GaAs (zinc blende): the biaxial strain in the (001) plane required for a given mean nearest-neighbour distance

The biaxial strain in the (001) plane at which the mean nearest-neighbour distance of GaAs (zinc blende) reaches 2.4906 Å, within 0.0010 Å, was determined by calculations with GFN1-xTB in tblite 0.8.0. No runs can be made at settings other than -2.4, -1.6, -0.8 and 0 %.

First, a run at 0 % was made, giving 2.5011 Å. It is known that stretching a crystal usually moves its atoms apart. With the current value too high, the search was therefore moved to -1.6 %, where 2.4878 Å was found. Between -1.6 % and 0 % the target is passed, so the next run was placed at -0.8 %, which gave 2.4945 Å. No setting was found that meets the tolerance. The target of 2.4906 Å lies between the results for the neighbouring settings -1.6 % and -0.8 %, but neither is close enough. The closest is -1.6 %, with 2.4878 Å. A straight line between the two results reaches the target at about -1.27 %.